Finding the biaxial strain in the (0001) plane that gives TiNiO3 (R3c) the required strain normal to the plane

This search finds the biaxial strain in the (0001) plane that brings the strain normal to the plane of TiNiO3 (R3c) to 0.9 %, with a tolerance of 0.2 %. All runs were done with r2SCAN in VASP. Keep in mind that the calculations are available at -2, -1, +1 and +2 % and at no other settings.

A first calculation at +2 % returns −1.8 %. At this point the result is too low. It is known that a crystal that is stretched in a plane usually gets thinner across it. Following that, the next run uses −1 %, and the value there is 1.0 %. This is acceptably close to the target of 0.9 %, so the search is complete.